Sought: one of 14 crystals that contain calcium with a volume per atom of 16.803 Å³, within 0.800 Å³. Candidates are calculated one at a time with PBE in Quantum ESPRESSO.

The mean atomic mass of each candidate is already known:

```
candidate,structure,mean atomic mass (u)
CaPbP,P-6m2,92.75
Ca3GeAs,Pm-3m,53.56
Ca2Ge,antifluorite,50.93
Ca3NbAs2C,P-6m2,53.57
Ca2TaTlO6,P4/mmm,56.15
Na2CaOF2,P4/mmm,23.34
CaGaSnH,P3m1,57.38
CaAs2O6,P-31m,31.77
Ca2TeSe,P4/mmm,71.68
Ca3PI3,Pm-3m,75.99
Ca2Bi,I4/mmm,96.38
SrCaCu2Se4,P4/mmm,71.33
KCa4AsO3,P-6m2,35.81
Ca3CdF8,Pm-3m,32.05
```

For crystals that contain calcium, earlier results link a higher mean atomic mass to a larger volume per atom in most cases. The choice follows this rule.

For CaPbP, the first candidate, the volume per atom is 27.409 Å³. This is too high, so the next candidate has a lower mean atomic mass: CaGaSnH, with 57.38 u. It gives 20.661 Å³. Drawing a straight line through the two most recent results points to a mean atomic mass of roughly 37.16 u. Among the candidates left, KCa4AsO3 lies closest, at 35.81 u, and its calculation returned 24.407 Å³. The rule of thumb fails for KCa4AsO3, whose result lies further from the target. The mean atomic mass is not the only factor. Since the value lies above the target, Na2CaOF2 follows, with its lower mean atomic mass of 23.34 u. It yields 16.985 Å³. This meets the target within the tolerance, so the search ends here with this crystal.